### Selecting one of the aluminium-doped crystals that contain silicon by substitution energy

Among 11 aluminium-doped crystals that contain silicon, one is sought whose substitution energy equals 2.625 eV to within 0.100 eV. Calculations with PET-OMat-S in UPET are made for a single candidate at a time. Earlier calculations give the following values of change in volume per atom for the candidates.

```
candidate	crystal structure	defect	change in volume (%)
Si	diamond	Al-doped, cell of 54 atoms	0.7
SiGeSn	P3m1	Al-doped, cell of 24 atoms	-0.1
Co3Ni2Si10	Immm	Al-doped, cell of 30 atoms	3.6
SiGe7	Cmm2	Al-doped, −1% biaxial strain in the (110) plane, cell of 32 atoms	0.2
Si2Ge3Sn	Pmn2_1	Al-doped, cell of 24 atoms	0.8
SiC	P6_3mc	Al-doped, cell of 48 atoms	0.8
MoSi2C3	P3m1	Al-doped, cell of 48 atoms	0.6
Co3PdSi4	R3	Al-doped, cell of 32 atoms	2.8
Si7Ge	I-42m	Al-doped, cell of 32 atoms	1.1
SiPbC2	P-4m2	Al-doped, cell of 32 atoms	-2.6
YScSi2O7	C2	Al-doped, cell of 33 atoms	1.3
```

For aluminium-doped crystals that contain silicon, previous results indicate that the substitution energy is mostly higher where the change in volume per atom is larger, and the search makes use of this.

The search starts with Al-doped Si, which gives 0.654 eV.

Since the result is below the target, Al-doped Co3PdSi4 is chosen next for its larger change in volume per atom of 2.8 %. Its result is 2.591 eV.

With this the search is complete after two runs: this is the crystal required.